Search over biaxial strain in the (0001) plane for a target strain normal to the plane of NbTe2 (CdI2 type)

For NbTe2 (CdI2 type), the question is which biaxial strain in the (0001) plane gives a strain normal to the plane of 2.49 % within 0.40 %. Each run is a vdW-DF-C09 calculation in SIESTA. Calculations are available only at -3, -1.5, +1.5 and +3 %.

Starting at +3 %, the run gives -2.52 %. The current result is too low, and a crystal that is stretched in a plane usually gets thinner across it. The search therefore moves to +1.5 %. This gives -1.16 %. Drawing a straight line through the last two runs puts the target near -2.5 %. The closest available setting is -3 %, which gives 3.38 %. The last two results, joined by a straight line, point to about -2.1 %. At -1.5 %, the nearest setting, the result is 1.30 %. No available setting meets the target. The neighbouring settings -3 % and -1.5 % bracket 2.49 %, yet both results fall outside the tolerance. Setting -3 % comes closest with 3.38 %, and linear interpolation places the target near -2.4 %.